## Which of the films with (010) faces has the wanted ionisation energy

The question is which of 14 films with (010) faces has an ionisation energy of 5.91 eV, within 0.10 eV. I calculated the ionisation energy with PBE in Quantum ESPRESSO 7.5, one candidate at a time. The atomic positions and cells were relaxed with PBEsol first, and the calculations here were run on those structures. These are the band gap values from earlier calculations, one per candidate:

| candidate | crystal structure | film | band gap (eV) |
|---|---|---|---|
| Ba2CuO3(010) | Immm | 8.2 Å | 0.73 |
| NbAlO4(010) | Pnc2 | 11.5 Å | 3.02 |
| ZrHfO4(010) | P2_1/m | 7.1 Å | 3.58 |
| AlIn2N3(010) | Imm2 | 20.3 Å | 0.58 |
| In2IBr(010) | Amm2 | 11.6 Å | 1.31 |
| ZrS2(010) | P2_1/c | 12.7 Å | 0.76 |
| Al2InP3(010) | Imm2 | 11.9 Å | 1.11 |
| Nb2O5(010) | Pmmn | 12.9 Å | 1.24 |
| ZrO2(010) | P2_1/c | 5.2 Å | 2.11 |
| CdAs(010) | – | 8 Å, As at the surface | 0.70 |
| HfSnO4(010) | Cmmm | 13.6 Å | 1.87 |
| GeSnO4(010) | Cmmm | 13.1 Å | 1.01 |
| SiGeO4(010) | Cmmm | 12.3 Å | 2.26 |
| BaSeO3(010) | P2_1/m | 8.5 Å | 3.61 |

For films with (010) faces, earlier results suggest that those with a larger band gap mostly have a higher ionisation energy too. That helps narrow down which candidate to try.

1. The first candidate is ZrO2(010), and its ionisation energy comes out at 3.77 eV.
2. Too low. Moving to a larger band gap, the next candidate is BaSeO3(010) (3.61 eV), which gives 5.96 eV.

This one meets the target of 5.91 eV, so the search ends here after two runs.